The exercise asked at which biaxial strain in the (11-20) plane the density of Cd4Hg2SeS5 (P3m1) reached 5.60 g/cm³, within 0.02 g/cm³. Calculations with Stillinger-Weber in LAMMPS were used to answer it. Only 0, +1.5, +3 and +4.5 % were open to calculation, so the answer had to be chosen from among these values.

The first run, at 0 %, gave 5.94 g/cm³. Given a value that was too high, and given that stretching a crystal usually lowers its density, the search moved to +1.5 %. The calculation returned 5.83 g/cm³. A straight line through the last two runs reached the target at about +4.6 %. The nearest available setting was +4.5 %, which gave 5.60 g/cm³. This was within the tolerance of the target, and the search ended after three runs.